Target: a volume per atom of 11.90 Å³ (within 0.02 Å³) for Li2Si2O5 (Ccc2). The biaxial strain in the (001) plane is varied and each setting is calculated with PBEsol in VASP 6.6.1. The answer is limited to the computed settings, which are 0, +1, +2 and +3 %.

First run: 0 %, giving 11.41 Å³. The current result is too low, and stretching a crystal usually gives it more volume. The search therefore moves to +1 %. This gives 11.57 Å³.

A straight line through the last two runs reaches the target at about +3.1 %. The nearest available setting, +3 %, gives 11.89 Å³. The result meets the target of 11.90 Å³ within the tolerance. The search is complete.